# Finding the biaxial strain in its plane at which SiP (single layer) has the desired electron affinity

For SiP (single layer), the biaxial strain in its plane is sought at which the electron affinity equals 3.77 eV to within 0.01 eV. The calculations use LAK in VASP. Runs can be carried out at the following settings only: -2, -1, 0, +1 and +2 %.

The initial run at +1 % gives a value of 3.86 eV. The result exceeds the target. To find which way to go, a further run is made at +2 %, which gives 3.94 eV. A straight line through the last two runs reaches the target at about -0.1 %. The nearest setting available is 0 %, which gives 3.79 eV. The last step did not go far enough. Continuing to -1 % gives 3.73 eV. Result: no setting found. The target (3.77 eV) lies between the values from -1 % and 0 %, two neighbouring settings, and both miss the tolerance. The closest value is 3.79 eV, from 0 %. A linear estimate between them gives about -0.3 %.